Here is the search for a band gap of 0.584 eV, within 0.090 eV, among 13 crystals that contain sulfur. The band gap was calculated for one candidate at a time, with PBEsol in the unnamed plane-wave code.

The table below gives the formation energy for each candidate, taken from earlier calculations.

<table>
<tr><th>candidate</th><th>structure</th><th>formation energy (eV/atom)</th></tr>
<tr><td>MgZn4S5</td><td>Imm2</td><td>−0.941</td></tr>
<tr><td>Zn2Hg2TeSe2S</td><td>R3m</td><td>−0.361</td></tr>
<tr><td>Mg4CdS5</td><td>R3m</td><td>−1.264</td></tr>
<tr><td>La4TeSO4</td><td>Cmmm</td><td>−3.072</td></tr>
<tr><td>Cd4Se3S</td><td>Cm</td><td>−0.583</td></tr>
<tr><td>Zn5Te3S2</td><td>R3m</td><td>−0.500</td></tr>
<tr><td>TaAgS3</td><td>Cmcm</td><td>−0.756</td></tr>
<tr><td>Sn3PbSeS3</td><td>Imma</td><td>−0.478</td></tr>
<tr><td>Mg2GaAuS4</td><td>I-42m</td><td>−0.909</td></tr>
<tr><td>Pb8Te4SeS3</td><td>I4/mmm</td><td>−0.392</td></tr>
<tr><td>Cd4HgS5</td><td>Imm2</td><td>−0.554</td></tr>
<tr><td>WS3</td><td>ReO3 type</td><td>−0.045</td></tr>
<tr><td>VTl2CS</td><td>P-6m2</td><td>0.291</td></tr>
</table>

For crystals that contain sulfur, previous results suggest that where the formation energy is higher, the band gap is mostly smaller. I let that guide the search.

1. First up was MgZn4S5, at 2.257 eV.
2. With the result too high, I turned to VTl2CS, which has a higher formation energy (0.291 eV/atom), and obtained 0.000 eV.
3. A linear estimate from the last two points suggests a formation energy of roughly −0.028 eV/atom. The closest remaining candidate is WS3 at −0.045 eV/atom, which gave 0.000 eV.
4. Since the result is below the target, I picked Cd4HgS5, whose formation energy is lower, at −0.554 eV/atom. It came out at 0.634 eV.

So this is the crystal in question, and the search ended after four runs.